## Picking one of the crystals of four elements by its formation energy

In this example we search among 9 crystals of four elements. The goal is a formation energy of -1.11 eV/atom, within 0.07 eV/atom. We run PBEsol calculations in SIESTA, one candidate after another.

For each candidate, the mean nearest-neighbour distance has been calculated before. These values are collected below.

```
candidate          mean nearest-neighbour distance (Å)
AlIn2AsP2 (Cm)                                    2.47
TaMo2CN2 (P-6m2)                                  2.18
Ba2VInO6 (P4/mmm)                                 2.13
MgZn2CdO4 (Ima2)                                  1.98
In4SbP2N (P-4m2)                                  2.48
InNi3PdBi (P3m1)                                  2.57
Li4Sn2S5O (Cm)                                    2.26
KInH2O2 (C2)                                      1.49
MgCdHgTe3 (P3m1)                                  2.81
```

Earlier work on crystals of four elements gives us a hint. If the mean nearest-neighbour distance is larger, the formation energy is mostly higher as well. We follow this hint when choosing. Our first choice is AlIn2AsP2. For it we obtain -0.30 eV/atom. The result is above what we want. We turn to Ba2VInO6, which has a smaller mean nearest-neighbour distance of 2.13 Å. Its calculation gives -2.57 eV/atom. A straight line through the last two results puts the target at a mean nearest-neighbour distance of about 2.35 Å. Of the remaining candidates, Li4Sn2S5O comes nearest (2.26 Å), and it gives -1.12 eV/atom. With -1.12 eV/atom, Li4Sn2S5O is within the tolerance. So Li4Sn2S5O is our result. The search needed three runs.